## Finding the biaxial strain in the (0001) plane that gives SiC (wurtzite) the wanted c-axis lattice thermal conductivity at 300 K

Goal: find the biaxial strain in the (0001) plane at which the c-axis lattice thermal conductivity at 300 K of SiC (wurtzite) reaches 393 W/(m K), within 7 W/(m K). Calculations with PBEsol in GPAW answer this. Calculations are available at -0.8, 0, +0.8 and +1.6 % and at no other settings.

Run one is at 0 % and gives 441 W/(m K). The result lies above the target, so a second run at +0.8 % is needed to find the direction. It gives 395 W/(m K). Target reached within the tolerance after two runs, so no further runs are needed.